Calculations with Stillinger-Weber in LAMMPS 22 Jul 2025 are used to find a suitable pressure for HgSe (zinc blende). The target is a volume per atom of 27.135 Å³. The tolerance is 0.050 Å³. The available settings are limited to 0, 0.5, 1 and 2 GPa.

The search starts at 0 GPa. The result is 28.150 Å³. The current value is too high. It is known that pressure lowers the volume per atom. The search therefore moves to 0.5 GPa, which gives 27.883 Å³.

The last two results define a straight line. This line meets the target at about 1.90 GPa. The next run uses the nearest setting, 2 GPa, and gives 27.139 Å³. This meets the tolerance. The workflow ends the search.

Each run of the workflow has one row in the table below. The rows keep the order of the runs.

| pressure (GPa) | volume per atom (Å³) |
|---|---|
| 0 | 28.150 |
| 0.5 | 27.883 |
| 2 | 27.139 |